**Finding the strain along [100] under uniaxial stress at which Ba2In2O5 (Ima2) reaches a given volume per atom**

At which strain along [100] under uniaxial stress does Ba2In2O5 (Ima2) have a volume per atom of 17.672 Å³, within 0.009 Å³? The calculations below, done with PET-OMat-S in UPET, answer this. The setup allows runs at -2, -1, 0, +1 and +2 % and at no other settings.

The first run, at -2 %, gives 17.637 Å³. The value so far is too low. Since stretching a crystal usually gives it more volume, the next run was -1 %, which gave 17.677 Å³. This lies within the tolerance of the target, which ends the search.